Take 14 crystals of space group I4/mcm. We look for a minimum direct gap of 1.487 eV, with a tolerance of 0.100 eV. We calculate one crystal after another with PBEsol in FLEUR.

For each candidate, the mean atomic mass is already known. Here it is:

| candidate | mean atomic mass (u) |
|---|---|
| SrTiO3 | 36.7 |
| SrZrO3 | 45.4 |
| SrHfO3 | 62.8 |
| LaScO3 | 46.4 |
| SrSe2 | 81.9 |
| KHF2 | 19.5 |
| NaAlTe2 | 76.3 |
| NaInTe2 | 98.3 |
| SrS2 | 50.6 |
| RbInTe2 | 113.9 |
| CsInSe2 | 101.4 |
| NaInSe2 | 73.9 |
| BaZrO3 | 55.3 |
| KInSe2 | 78.0 |

Among crystals of space group I4/mcm, earlier results link the two properties. A higher mean atomic mass mostly comes with a smaller minimum direct gap. That guides the next choice.

1. First up is KInSe2, which gives 1.741 eV.
2. That is too high. So we want a crystal whose mean atomic mass is higher. We take SrSe2, with a mean atomic mass of 81.9 u. It gives 1.432 eV.

This meets 1.487 eV within the tolerance. So the search has found its crystal.